I looked for the shear strain between [001] and [010] at which TaMo3As4 (Cmc2_1) has a mean nearest-neighbour distance of 2.5309 Å, within 0.0010 Å. The runs used r2SCAN in VASP. We can only run it at 0, +2.25, +4.5 and +6.75 %.

First I tried 0 %. The result was 2.5422 Å.

The value from the first run was too high, and that run already used an extreme setting. So the search can only go one way. +4.5 % comes next and gives 2.5309 Å.

This lies within the tolerance of the target. The search took two runs.